The aim is to find, among 9 crystals of space group I4/mmm, one whose mean nearest-neighbour distance comes to 2.67 Å, within 0.03 Å. I ran r2SCAN+rVV10 in the unnamed code for one candidate at a time. Here are the candidates with their mean atomic mass, which I had before the search.

| candidate | mean atomic mass (u) |
|---|---|
| InPd4Sn2Sb | 112.46 |
| InAu4Sn2Sb | 157.73 |
| InAg4Sn2Sb | 113.19 |
| Cd3TeS2 | 88.16 |
| SrO2 | 39.87 |
| Zr3TiO8 | 37.46 |
| Sr2Ti2P2OF2 | 42.99 |
| Ba2SrCaTi4O12 | 39.29 |
| InCu4Sn2Sb | 91.02 |

The choice of candidates follows earlier results for crystals of space group I4/mmm: there, those whose mean atomic mass is higher mostly have a mean nearest-neighbour distance that is larger as well.

First I calculated Ba2SrCaTi4O12 and got 2.11 Å. The result was below the target, so the next run was InPd4Sn2Sb, with its higher mean atomic mass of 112.46 u. It gave 2.72 Å. The result was above the target, so the next run was InCu4Sn2Sb, with its lower mean atomic mass of 91.02 u. It gave 2.67 Å. That matches the target of 2.67 Å within the tolerance, which makes this crystal the one sought. The search took three runs.